The aim here is to find the share of Al replaced by Ge at which AlAs (wurtzite) attains a maximum gap near the Fermi level of 0.51 eV, to within 0.10 eV. The maximum gap near the Fermi level is computed with r2SCAN in VASP. It should be kept in mind that the calculations were restricted to 0, 5.56, 12.5 and 25 %.

The first run, at 25 %, gives 0.20 eV. With the extreme setting already giving too low a value, the search can only proceed in one direction. The next run therefore uses 5.56 %, and the value it gives is 1.05 eV.

The last two runs, joined by a straight line, point to roughly 17.9 %. At 12.5 %, the closest setting available, the value is 0.56 eV. With the result now inside the tolerance, the search ends. It required three runs in all.